## Screening crystals that contain silicon by bulk modulus

Which of 11 crystals that contain silicon has a bulk modulus of 66 GPa, within 6 GPa? The bulk modulus is calculated with PBE in the unnamed plane-wave code, one candidate at a time.

Before starting, look at the volume per atom of the candidates, which earlier calculations provide:

| candidate | structure | volume per atom (Å³) |
|---|---|---|
| Si3GeSnC3 | P3m1 | 14.335 |
| SiGe | R-3m | 21.999 |
| Hf2SiGeO8 | I-4 | 10.310 |
| Si4Ge5Sn | I-4m2 | 23.375 |
| ScInSiGeO7 | P1 | 12.619 |
| SiO2 | rutile | 8.047 |
| Si7Ge | Pm | 20.789 |
| Si14Ge4SnC | P1 | 20.329 |
| NbSiC2 | P6_3mc | 12.445 |
| TaW3Si8 | I4/mmm | 13.920 |
| LaScSi2O7 | C2 | 13.062 |

Earlier results for crystals that contain silicon show that those with a larger volume per atom mostly have a lower bulk modulus, and this guides the choice.

As a first candidate, Si7Ge gives 85 GPa. Since the result is too high, we pick a crystal with a larger volume per atom, namely SiGe (21.999 Å³), and get 74 GPa. From a linear estimate based on the last two results, the target lies near a volume per atom of 22.879 Å³. We take Si4Ge5Sn (23.375 Å³) and get 67 GPa. Here the search ends, since this is the crystal we wanted.